Target density search across crystals of three elements

We go through 9 crystals of three elements one at a time, computing the density with PBEsol in the unnamed code, until one lands within 0.3 g/cm³ of 6.1 g/cm³. For guidance we list the known mean atomic mass of each candidate:

```
candidate        mean atomic mass (u)
FeIr3Sn4 (R3)                   138.4
TiTaSi (P4/nmm)                  85.6
Sn5PbSe6 (C2/m)                 106.2
Ni3RuSi8 (Cmmm)                  41.8
TaNb4Ru5 (C2/m)                 105.8
LaSc2F9 (Cmmm)                   33.3
LaCe2O3 (P-3m1)                  77.9
CaZn3O4 (R3m)                    37.5
GePb4Te5 (R-3m)                 153.9
```

For crystals of three elements, earlier results link a higher mean atomic mass to a higher density in most cases. That guides which candidate comes next.

The calculation for FeIr3Sn4, our first pick, gives 13.6 g/cm³. We need a lower value and turn to LaSc2F9, with a lower mean atomic mass of 33.3 u. It returns 2.9 g/cm³. Linear estimate: a mean atomic mass of about 64.7 u. Nearest remaining candidate: LaCe2O3 (77.9 u). Result: 8.4 g/cm³. Since the value is too high, we try Ni3RuSi8, which has a lower mean atomic mass (41.8 u). Result: 5.2 g/cm³. The search stops here after four runs. The results so far and the search rule put the wanted mean atomic mass between 41.8 u and 77.9 u, but none of the untried candidates falls in that range. The closest result is 5.2 g/cm³ for Ni3RuSi8.